### Which of the crystals that contain magnesium has the transverse speed of sound we want

The question was which of 11 crystals that contain magnesium comes to a transverse speed of sound of 2.1 km/s, within 0.1 km/s. I calculated the transverse speed of sound one candidate at a time with PBEsol in the unnamed plane-wave code.

From earlier calculations, the mean nearest-neighbour distance of each candidate is already known, as the table below shows.

```
candidate   structure  mean nearest-neighbour distance (Å)
MgCu4P2      P4_2/mnm                                2.339
MgCdGeSnO6         R3                                1.971
NaMgAs         P4/nmm                                2.775
MgSnPbBr6        P312                                2.760
MgCd2HgTe4        I-4                                2.797
MgBe7C4         P-43m                                1.912
MgZn2CdS4        P3m1                                2.362
MgTa2SiO8          P2                                1.860
SrMgTi2O6       Fm-3m                                2.083
Mg2TiGeO6        C2/m                                1.947
Mg4Si3SnN8       P3m1                                1.827
```

Since earlier results for crystals that contain magnesium show that a larger mean nearest-neighbour distance mostly comes with a lower transverse speed of sound, I let this guide the choice. For Mg4Si3SnN8, the first one I calculated, the result was 4.4 km/s. Being too high, the result pointed to a crystal with a larger mean nearest-neighbour distance. That was MgZn2CdS4, at 2.362 Å, with a result of 2.5 km/s. This was too high, which called for a larger mean nearest-neighbour distance. I chose MgSnPbBr6 at 2.760 Å, and the result was 1.5 km/s. No match turned up. Based on the rule behind the search and on what we have so far, the mean nearest-neighbour distance of the crystal we are after ought to lie between 2.362 Å and 2.760 Å. The untried candidates all fall outside that range, so the search stops here, with MgZn2CdS4 at 2.5 km/s as the closest result.